This section looks among 12 crystals that contain oxygen for one whose density lies within 0.10 g/cm³ of 6.03 g/cm³. Each candidate was calculated in turn with r2SCAN in the unnamed code. Below, each candidate is listed with its mean atomic mass, which is already known.

| candidate | mean atomic mass (u) |
|---|---|
| LaLuTi2O6 (I-42m) | 50.56 |
| Ba2SrCaTi4O12 (I4/mmm) | 39.29 |
| Cu2HIO (Pnma) | 54.20 |
| LiTi3O4 (Cmmm) | 26.82 |
| In2Si2O7 (Fd-3m) | 36.16 |
| Ca2PH3O6 (P-62m) | 17.51 |
| Ga2GeO5 (C2/c) | 36.51 |
| P2SeO2 (I4/mmm) | 34.58 |
| In2Sn2O7 (Fd-3m) | 52.64 |
| La2MgTiO6 (R-3) | 44.60 |
| HfPbO3 (P4/mbm) | 86.74 |
| VO2 (rutile) | 27.65 |

Earlier results for crystals that contain oxygen show that those with a higher mean atomic mass mostly have a higher density, and I used this to guide the choice.

1. A first calculation for In2Sn2O7 gave 7.17 g/cm³.
2. The value was too high. Ba2SrCaTi4O12 has a lower mean atomic mass (39.29 u) and gave 5.34 g/cm³.
3. A straight line through the last two results put the target at a mean atomic mass of about 44.32 u. Of the remaining candidates, La2MgTiO6 came nearest (44.60 u) and gave 6.10 g/cm³.

This crystal is the one that was sought, and the search ended after three runs.